**Searching among films that contain silicon for a given minimum direct gap**

The goal is a minimum direct gap of 4.1 eV, to within 0.2 eV, among 10 films that contain silicon. Candidates are calculated one after another with PBEsol in the unnamed code. Earlier calculations give the following mean nearest-neighbour distances for the candidates.

```
candidate	crystal structure	film	mean nearest-neighbour distance (Å)
SiGeO4(110)	C222_1	15.0 Å	1.65
Si2N2O(010)	–	8 Å, N at the surface	1.65
SrCu2SiS4(100)	I-42m	9.2 Å	2.27
Si3N4(0001)	P6_3/m	4.4 Å	1.67
Si3As3N(0001)	P6_3/m	3.8 Å	2.06
Sr3SiO(001)	Pnma	10.6 Å	2.61
Mg2SiSnN4(100)	I-4	11.8 Å	1.87
Si3GeSn2C4(11-20)	R3m	3.4 Å	1.93
HfSiO4(110)	I4_1/amd	4.7 Å	1.73
KAgSiO3(001)	C2/c	7.5 Å	1.87
```

In earlier results for films that contain silicon, mean nearest-neighbour distances and minimum direct gaps mostly move in opposite directions: a larger mean nearest-neighbour distance, a smaller minimum direct gap. The selection follows this trend.

The calculation for Si3As3N(0001), the first candidate, yields 2.2 eV. Below the target. Next is SiGeO4(110), whose mean nearest-neighbour distance is smaller at 1.65 Å, with a result of 4.3 eV. This is the crystal that was looked for. Total: two runs.